Finding the biaxial strain in the (001) plane that gives HfNiGe (half-Heusler) a target density

Find the biaxial strain in the (001) plane for which the density of HfNiGe (half-Heusler) is 10.477 g/cm³, to within 0.030 g/cm³. The density comes from PBE calculations in CP2K 2026.2. The available settings are -2, -1, 0, +1 and +2 %. There are no runs at any other setting.

We start at 0 %. That gives 10.221 g/cm³.
We know that stretching a crystal usually lowers its density. With the current value too low, that points to -1 %, and the run there gives 10.349 g/cm³.
A linear estimate from the last two runs gives about -2.0 %. The closest available setting is -2 %, and it gives 10.477 g/cm³.
At -2 % the result is 10.477 g/cm³, within the tolerance. Done after three runs.